**Target mean nearest-neighbour distance for Ga3InB4O12 (R32), varying the biaxial strain in the (0001) plane**

Goal: find the biaxial strain in the (0001) plane at which the mean nearest-neighbour distance of Ga3InB4O12 (R32) reaches 1.5061 Å, within 0.0008 Å. Calculations with PBE in VASP answer this. Possible settings: -2.4, -1.6, -0.8 and 0 % only.

At -2.4 % the result is 1.5013 Å.

Stretching a crystal usually moves its atoms apart. With the current value too low, that points to -1.6 %, which gives 1.5063 Å.

Close enough to 1.5061 Å, and the search stops here.

Exactly 1.5061 Å would need about -1.632 %, interpolated between the runs.